At which pressure does the minimum direct gap of HfSnSe3S (P3m1) come to 2.343 eV, within a tolerance of 0.006 eV? Calculations with B3LYP, carried out in VASP 6.6.1, are used to answer this. The calculations were performed on crystal structures that had first been relaxed with PBE+D3(BJ). Runs were possible at 0, 1.5, 3 and 4.5 GPa only, and the discussion below is confined to these settings.

The first calculation, at 0 GPa, gives 2.397 eV. The value obtained at the extreme setting used first is too high. This leaves only the settings on one side to be examined, beginning with 1.5 GPa, for which the calculation gives 2.343 eV. This meets the target: at 1.5 GPa, the value is 2.343 eV, after two runs in total.